The task: find the share of O replaced by N at which the gap between filled and empty levels of Si3SnO8 (C2/m) comes to 1.160 eV, within 0.060 eV. The runs use PBE in Quantum ESPRESSO. Only a limited set of settings is available. It consists of 0, 4.17, 6.25 and 12.5 %.

Run one is at 0 %. It yields 3.072 eV. The first run used the setting at one end of the range. Its result was too high. Only settings on one side remain, so 4.17 % comes next. It gives 1.323 eV. Closer, but not there. A run further on, at 12.5 %, gives 0.892 eV. Draw a straight line through the last two results. It hits the target at about 7.3 %. We run the nearest setting, 6.25 %, and get 1.167 eV. The result matches 1.160 eV within the tolerance. We stop here.